# Biaxial strain in its plane needed for GaInSeS (single layer) to reach a target electron affinity

The task was to find the biaxial strain in its plane at which the electron affinity of GaInSeS (single layer) reached 3.734 eV, within 0.007 eV. This was determined with WC calculations in PySCF 2.15.1. The structures were not relaxed in these runs. They had been relaxed earlier with r2SCAN. The available runs covered -0.75, 0, +0.75 and +1.5 %, and nothing in between or beyond.

The search started at +0.75 %, which gave 3.689 eV.

The first value was below the target. A probe at −0.75 % was made next and yielded 3.602 eV.

A linear estimate from the last two results put the target at about +1.53 %. The run was made at +1.5 %, the closest setting, and gave 3.733 eV.

The result met the target of 3.734 eV within the tolerance, so no further runs were made.